# The maximum zone-centre phonon frequency without LO shift of crystals of space group P-3m1 and a search for a set value

Goal: a maximum zone-centre phonon frequency without LO shift of 195.28 cm⁻¹, within 30.00 cm⁻¹, among 15 crystals of space group P-3m1. Candidates are calculated singly with SevenNet-l3i5 in SevenNet. Table: bulk modulus for each candidate, taken from earlier calculations.

| candidate | bulk modulus (GPa) |
|---|---|
| Sr3ZrTi2O9 | 158 |
| TaNbC2 | 269 |
| Al2PbC2 | 107 |
| Nb4BPTe2 | 131 |
| ZnCoTe2 | 66 |
| CaAl2C2 | 119 |
| ZrCrSb2 | 62 |
| HfCrSb2 | 63 |
| MgCu2SiO4 | 165 |
| HfNb2C3 | 271 |
| Sc2GaN3 | 191 |
| Ba2SrHf3O9 | 160 |
| Ag3Bi2SbSe6 | 56 |
| ZrMoN2 | 334 |
| ScGa3Cu4O8 | 151 |

Among crystals of space group P-3m1, a higher bulk modulus mostly goes with a higher maximum zone-centre phonon frequency without LO shift, as earlier results show. The search uses this to pick candidates.

For the first candidate, Sr3ZrTi2O9, the result is 823.66 cm⁻¹. This is too high, so the next candidate has a lower bulk modulus: Ag3Bi2SbSe6, at 56 GPa. It gives 161.19 cm⁻¹. From a straight line through the two latest results, the target lies at a bulk modulus of roughly 61 GPa. We take ZrCrSb2, with 62 GPa, and obtain 197.43 cm⁻¹. That meets the tolerance. The search ends here after three runs.